This record follows a search through 13 crystals that contain copper for a Young's modulus of 69.02 GPa, within 5.00 GPa. Each candidate is calculated in turn with EAM, using LAMMPS 22 Jul 2025. The mean nearest-neighbour distance of each candidate is known from earlier calculations and is listed below.

| candidate | structure | mean nearest-neighbour distance (Å) |
|---|---|---|
| Co5CuAg2 | P3m1 | 2.5504 |
| TiTaCu2 | Heusler | 2.6578 |
| Ti2AlCu | P4/mmm | 2.7664 |
| TiAlCu2 | P4/mmm | 2.6858 |
| CoNiCu | C2 | 2.5034 |
| Fe7Cu | Fm-3m | 2.5654 |
| CoNi2Cu | P2/m | 2.5046 |
| Al2Co2Cu | R-3m | 2.5815 |
| TiCu2Ag | Heusler | 2.6856 |
| Al2CuAg | R3m | 2.7377 |
| Co2Cu2Ag | R3m | 2.5522 |
| Cu2AgAu | I4/mmm | 2.7027 |
| NiCu2Ag | P-3m1 | 2.5610 |

The choice is guided by what earlier results show for crystals that contain copper: where the mean nearest-neighbour distance is larger, the Young's modulus is mostly lower.

The first candidate is Al2CuAg, whose Young's modulus comes out at 95.65 GPa. Since the result exceeds the target, the next choice is Ti2AlCu, whose mean nearest-neighbour distance of 2.7664 Å is larger. It yields 71.81 GPa. That matches the target of 69.02 GPa, so this crystal is the one sought.